## Finding the biaxial strain in the (001) plane that gives Ta2Co (I4/mcm) a target in-plane stress

I look for the biaxial strain in the (001) plane that gives Ta2Co (I4/mcm) an in-plane stress of 5.83 GPa, within 0.50 GPa. Method: EAM, run in LAMMPS. I have no settings other than -2, -1, +1 and +2 % to work with.

At -2 % the result is -4.78 GPa. I need to correct a value that is too low. Given that more stretching needs more tensile stress, the setting to try is +1 %. It yields 2.73 GPa.

Drawing a straight line through the last two results, I expect the target at about +2.2 %. At +2 %, the nearest setting, the result is 5.49 GPa. This is close enough to 5.83 GPa. The search ends after three runs.